Among 14 crystals of space group Pm, the aim is an effective electron mass of 0.423 mₑ within 0.030 mₑ. Candidates are calculated one after another with PBEsol in VASP 6.6.1. Earlier calculations give the following values of band gap for the candidates.

| candidate | band gap (eV) |
|---|---|
| Mg4ZnCdAs4 | 0.5 |
| Mg4Cd4Te5Se3 | 1.1 |
| Li2SeC2SN2 | 4.0 |
| NaCuH2S2 | 1.5 |
| YSc2AlN4 | 1.5 |
| Sr4Ca4Ge3Sn | 0.4 |
| KNa2TaNb2O9 | 1.9 |
| MnCdCu4Si2Se8 | 0.5 |
| Al4PN3 | 0.5 |
| Al2GaInSe2S4 | 0.7 |
| Mg3Zn5Se4S4 | 1.8 |
| K6Au2Si3Ge5 | 0.6 |
| TiSn2Pb3O9 | 1.7 |
| Al3InSbAsP2 | 0.6 |

In earlier results for crystals of space group Pm, those with a larger band gap were mostly the ones with a larger effective electron mass. This is used to pick the next candidate.

A first calculation, for Sr4Ca4Ge3Sn, yields an effective electron mass of 0.200 mₑ. The next candidate, Mg4Cd4Te5Se3, has a larger band gap (1.1 eV), as the last result was too low. It gives 0.125 mₑ. Against the rule of thumb, Mg4Cd4Te5Se3 moved the result away from the target. Clearly the band gap is not the only factor, and the search goes on. For KNa2TaNb2O9, chosen for its larger band gap of 1.9 eV after a result that was too low, the calculation gives 0.435 mₑ. With this crystal found, the search is complete after three runs.